Calculations with PBEsol in VASP are used to determine the share of Ni replaced by Pd at which Fe2CoNi (Pmma) has a lattice parameter b of 3.490 Å, within 0.004 Å. Runs can be carried out at 0, 25, 50 and 75 %, and at no other settings.

Starting at 75 %, the calculation returns 3.559 Å. Because the opening run at the extreme end of the range already produced a value above the target, the search could move in one direction only. At 50 % the result was 3.515 Å. A straight line through the last two runs reaches the target at about 36 %. The nearest available setting is 25 %, which gives 3.503 Å.

The direction of the last step was correct, but the target was not reached. Continuing to 0 % gives 3.487 Å. Since the target of 3.490 Å is met within the tolerance, the search stops here. From interpolation between the runs, a value of exactly 3.490 Å is expected at about 4.7 %.